# Locating a crystal of a given formation energy among crystals of three elements

The study searches 9 crystals of three elements for one with a formation energy of -1.783 eV/atom, within 0.100 eV/atom. We compute the formation energy for one candidate after another, using PBEsol+D3(BJ) in SIESTA.

Earlier calculations give the volume per atom of each candidate, as the table lists.

| candidate | structure | volume per atom (Å³) |
|---|---|---|
| Al5Sb2As3 | Cm | 24.951 |
| Zn5SeS4 | I-4m2 | 19.684 |
| CsPbF3 | cubic perovskite | 21.862 |
| Al3InO6 | R3 | 9.395 |
| MgCdTe2 | P3m1 | 32.986 |
| AgAuF4 | I4/mcm | 13.994 |
| Cd2AsBr | P3m1 | 29.242 |
| Na7LiO4 | P-43m | 12.855 |
| ZnSnO3 | R-3 | 11.348 |

The search draws on earlier results for crystals of three elements, in which the formation energy is mostly higher where the volume per atom is larger.

Our first calculation, on Cd2AsBr, returns -0.249 eV/atom. The result exceeds the target. We therefore pick AgAuF4, whose volume per atom is smaller at 13.994 Å³, and obtain -1.045 eV/atom. Since the value lies above the target, we choose a smaller volume per atom and calculate Al3InO6 (9.395 Å³), which gives -2.779 eV/atom. From a linear estimate, the target lies at a volume per atom of about 12.037 Å³. Among the candidates left, ZnSnO3 is closest with 11.348 Å³, giving -1.749 eV/atom. This crystal meets -1.783 eV/atom, and the search concludes.